# Determining the pressure needed for a given change in volume per atom of Cd2SeS (P4/mmm)

Here the aim is to adjust the pressure until the change in volume per atom of Cd2SeS (P4/mmm) comes within 0.30 % of -4.04 %. Each run is a calculation with LDA in VASP. The calculations can be carried out only at the following settings: 2, 4, 6 and 8 GPa.

The first run, at 8 GPa, gives -7.49 %. With the first run at an end of the range and its result too low, the remaining candidates lie on one side. 6 GPa is run next and gives -5.90 %. The last two runs define a straight line, which crosses the target at approximately 3.7 GPa. At the nearest available setting, 4 GPa, we obtain -4.15 %. The value agrees with the target of -4.04 % within the tolerance, which concludes the search after three runs.